Objective: identify which of 15 crystals that contain gallium has a formation energy of -1.1020 eV/atom, within 0.0500 eV/atom. The formation energy is calculated with PET-OMAD-S in UPET 0.3.1, one candidate at a time.

For each candidate, volume per atom is already available from earlier calculations:

```
candidate           volume per atom (Å³)
Al2GaAsN2 (I-4m2)                 14.112
AlGa2As2P (Cm)                    21.883
Ga3SbAs2 (Imm2)                   24.500
Zr6Al5Ga (C2/m)                   18.654
Ga5SbAs6 (Pmm2)                   24.293
LaGa2 (P6/mmm)                    22.980
Al3Ga2SbAs4 (R3m)                 24.016
LuScGaN3 (I4mm)                   11.285
ScGaInN3 (P3m1)                   11.040
Ga2Re (P6_3/mmc)                  15.852
AlGa2In3As6 (P31m)                25.489
GaAgHg2S4 (Pmn2_1)                23.061
Ga4AsP3 (I-42m)                   20.712
ScAlGa2N4 (Pm)                    11.815
GaBSbP3 (P3m1)                    19.210
```

Among crystals that contain gallium, volume per atom and formation energy mostly rise together in earlier results: a larger volume per atom goes with a higher formation energy. The search uses this.

Ga4AsP3 is calculated first. Its formation energy is -0.3775 eV/atom. The result is above the target, so the next candidate has a smaller volume per atom: LuScGaN3, at 11.285 Å³. It gives -1.2099 eV/atom. A straight line through the last two results places the target at a volume per atom of about 12.507 Å³. Of the remaining candidates, ScAlGa2N4 is nearest, at 11.815 Å³, and gives -1.0691 eV/atom. The target of -1.1020 eV/atom is met by this crystal, and the search stops here.